**Finding the strain along [11-20] under uniaxial stress at which Si2GeSn (P3m1) reaches a target volume per atom**

Calculations with PET-OMat-S in UPET 0.3.1 are used to determine the strain along [11-20] under uniaxial stress at which the volume per atom of Si2GeSn (P3m1) equals 24.3 Å³, within a tolerance of 0.1 Å³. The setup permits calculations at -3, -1.5, 0, +1.5 and +3 %, and no other values can be chosen.

At 0 %, the calculation yields 24.8 Å³. It is known that stretching a crystal usually gives it more volume. With the present value too high, the search therefore continues with -1.5 %, and the result is 24.6 Å³. According to a straight line through the last two points, the target lies at roughly -3.8 %. At -3 %, the nearest available setting, the value is 24.4 Å³. This result lies within the tolerance of the target, and the search ends here.